At what strain along [11-20] under uniaxial stress does the volume per atom of HfCo6Ge6 (P6/mmm) reach 12.69 Å³, to within 0.01 Å³? We answer this with PBEsol calculations in VASP. Calculations are available only at -2, -1, 0, +1 and +2 %, so the answer has to be one of these settings.

We begin at +2 % and obtain 12.84 Å³. With the value too high, the relevant fact is that stretching a crystal usually gives it more volume. Accordingly the next run uses +1 %, giving 12.76 Å³.

From a straight line through the two latest points, the target should lie at roughly +0.1 %. A run at 0 %, the nearest setting to this, yields 12.69 Å³. The result is therefore acceptable and no further runs are needed.

The complete sequence of runs is set out in the following table.

```
strain (%)	volume per atom (Å³)
2	12.84
1	12.76
0	12.69
```